Which of 11 films with (001) faces has an electron affinity of 4.229 eV, within 0.100 eV? The electron affinity is calculated for one candidate at a time with PBEsol in SIESTA 5.4.2.

Previous calculations give the following band gaps for the candidates.

\begin{tabular}{lrrr}
\hline
candidate & crystal structure & film & band gap (eV) \\
\hline
SrMgO2(001) & Pnma & 5.4 Å & 2.832 \\
CsReO4(001) & I4\_1/amd & 7.3 Å & 4.259 \\
CrO2(001) & P4\_2/mnm & 5.8 Å & 0.533 \\
GeTe(001) & rock salt & 8.5 Å & 0.411 \\
LaScO3(001) & Pnma & 11.3 Å & 3.621 \\
NaF(001) & rock salt & 13.9 Å & 6.074 \\
SiO2(001) & P4\_32\_12 & 7.0 Å & 3.714 \\
PtI2(001) & P2\_1/c & 6.8 Å & 0.321 \\
BaLaScHfO6(001) & – & 9 Å, Sc at the surface & 3.638 \\
ZrHfO4(001) & P2\_1/c & 10.8 Å & 3.548 \\
Si4Ge(001) & C2/m & 8.3 Å, H-capped & 1.413 \\
\hline
\end{tabular}

The selection is guided by a trend seen in earlier results for films with (001) faces: those with a larger band gap tend to have a smaller electron affinity.

The search starts with LaScO3(001), and the result is 1.864 eV.

The value lies below the target. Moving to a smaller band gap, the next choice is CrO2(001) (band gap: 0.533 eV), with the result 5.512 eV.

A linear estimate places the target at a band gap of about 1.619 eV. The closest remaining choice, Si4Ge(001) with 1.413 eV, returns 3.539 eV.

The search ends without a match. Based on the results so far and the rule guiding the search, the wanted crystal should have a band gap between 0.533 eV and 1.413 eV, yet none of the untried candidates falls in that range. The closest result was that of Si4Ge(001), at 3.539 eV.